At which pressure does ZnO (P4_2/mnm) reach a maximum zone-centre phonon frequency without LO shift of 633 cm⁻¹, within 1 cm⁻¹? We answer that by running LDA calculations in SIESTA 5.4.2. The runs are limited to 0, 1.5, 3, 4.5 and 6 GPa, with nothing in between.

First try: 0 GPa, which gives 621 cm⁻¹. Here the first run already used the outermost setting and landed too low. With only one side left to try, we take 3 GPa, and the result is 630 cm⁻¹. The linear estimate from the last two runs puts the target at about 4.0 GPa. At 4.5 GPa, the nearest option, we get 633 cm⁻¹. This is close enough to 633 cm⁻¹, within the tolerance, so the search is done after three runs.

Here is the whole sequence of runs, first to last.

```
pressure (GPa)  max. phonon at Γ, no LO shift (cm⁻¹)
0                                                621
3                                                630
4.5                                              633
```